**Crystals of three elements: which one has the wanted minimum direct gap**

This search covers 12 crystals of three elements. The goal is a minimum direct gap of 1.420 eV, within 0.100 eV. Each candidate is calculated in turn with LDA in VASP. The crystal structures were relaxed with rVV10 before these calculations.

The table below gives the known mean atomic mass of every candidate.

| candidate | structure | mean atomic mass (u) |
|---|---|---|
| AlBN2 | Amm2 | 16.5 |
| Sc2Ge2Te5 | P-3m1 | 97.0 |
| ZrPtS4 | P2/m | 69.1 |
| Ge2SeS | P2_1/m | 64.1 |
| AlB3N4 | Amm2 | 14.4 |
| AuHO2 | Pmn2_1 | 57.5 |
| ZnH6C2 | P2_1/c | 10.6 |
| SnPb3O4 | I4mm | 100.5 |
| HgH6C2 | P2_1/c | 25.6 |
| GeSnTe2 | Pmn2_1 | 111.6 |
| WMo3O12 | Pm | 41.5 |
| SrSnO2 | Cmc2_1 | 59.6 |

Earlier results for crystals of three elements show a trend. Those with a higher mean atomic mass mostly have a smaller minimum direct gap. This trend guides the choice of candidates.

Candidate one is HgH6C2. Its calculated minimum direct gap is 3.961 eV.

The value exceeds the target. The search moves to a higher mean atomic mass. Sc2Ge2Te5 has 97.0 u and gives 0.834 eV.

The value falls short of the target. The search moves to a lower mean atomic mass. ZrPtS4 has 69.1 u and gives 0.724 eV.

This goes against the rule of thumb. ZrPtS4 moved the result away from the target. Factors other than the mean atomic mass play a part. Since the value is below the target, I choose AuHO2, whose mean atomic mass is lower at 57.5 u. Its result is 1.443 eV.

This crystal reaches 1.420 eV within the tolerance. The search stops here.